Finding a crystal with a chosen ionisation energy among films that contain cadmium

Among 8 films that contain cadmium, I want one whose ionisation energy is 3.74 eV, within 0.10 eV. I run r2SCAN+D3(BJ) in the unnamed plane-wave code, one candidate after another.

Known band gaps of the candidates, from earlier calculations:

| candidate | crystal structure | film | band gap (eV) |
|---|---|---|---|
| CdF2(110) | fluorite | 9.5 Å | 3.6 |
| BaCdPF(100) | P4/nmm | 8.7 Å | 1.4 |
| ZnCd2Se2S(100) | I-4m2 | 8.4 Å | 1.9 |
| ZnCdSeS(11-20) | R3m | 12.0 Å | 1.9 |
| Zn4CdTe4Se(100) | Imm2 | 4.3 Å | 2.7 |
| ScInCdO4(11-20) | R3m | 8.5 Å | 2.0 |
| CdSO4(100) | Pmn2_1 | 13.0 Å | 3.6 |
| CdCN2(11-20) | R-3m | 15.9 Å | 2.5 |

My choice follows earlier results for films that contain cadmium, in which the ionisation energy is mostly higher where the band gap is larger.

CdSO4(100) comes first. It gives 7.92 eV. Too high. Moving to a smaller band gap, the next choice is BaCdPF(100) (1.4 eV), which yields 3.70 eV. BaCdPF(100) meets the target with 3.70 eV.